Task: find which of 13 crystals of space group P3m1 that contain sulfur had a band gap of 0.53 eV, within 0.06 eV. The band gap was calculated with revPBE in SIESTA, one candidate at a time. Values of formation energy from earlier calculations, one per candidate:

```
candidate,formation energy (eV/atom)
CdZnS2,-0.66
ZnPbS2,-0.49
Zn2Cd4TeS5,-0.67
ZnHgS2,-0.46
Cu6TeS5,-0.04
Hg6TeS5,-0.27
Mg6TeS5,-1.31
Cd3SiS,0.09
NaLiS2,-0.88
Na2Li2SeS3,-0.88
MgZnS2,-1.05
Cd4Pb2TeS5,-0.55
Pb2SeS,-0.59
```

The next candidate was chosen using earlier results for crystals of space group P3m1 that contain sulfur, in which a higher formation energy mostly came with a smaller band gap.

First candidate: CdZnS2. Its band gap came out as 1.49 eV.

Above target, so the search went to Cu6TeS5, whose formation energy of -0.04 eV/atom is higher. Result: 0.00 eV.

Fitting a straight line to the last two results pointed to a formation energy of about -0.26 eV/atom. Next was Hg6TeS5, with -0.27 eV/atom, the nearest available. Result: 0.00 eV.

To bring the value up toward the target, a lower formation energy was tried: Cd4Pb2TeS5, at -0.55 eV/atom, which gave 1.03 eV.

A straight line through the last two results put the target at a formation energy of about -0.41 eV/atom. Of those left, ZnHgS2 came nearest (-0.46 eV/atom) and gave 0.56 eV.

Its result lay within the tolerance, so this was the crystal looked for. The search ended after five runs.